**Finding the pressure at which GaN (wurtzite) reaches a target lattice parameter a**

For GaN (wurtzite), we searched for the pressure yielding a lattice parameter a of 3.128 Å within 0.003 Å, with each run calculated at the Tersoff level in LAMMPS. Runs can be carried out only at 0, 3, 6, 9 and 12 GPa, with no intermediate settings.

The first run, at 0 GPa, gives 3.181 Å. It is known that pressure usually shortens the lattice parameters. As the value reached so far is too high, the search moves to the side this points to, where 3 GPa gives 3.166 Å.

The linear estimate based on the last two runs is about 10.6 GPa, and the closest setting that can be used, 12 GPa, gives 3.127 Å. This agrees with the target of 3.128 Å within the tolerance, and the search therefore ends here.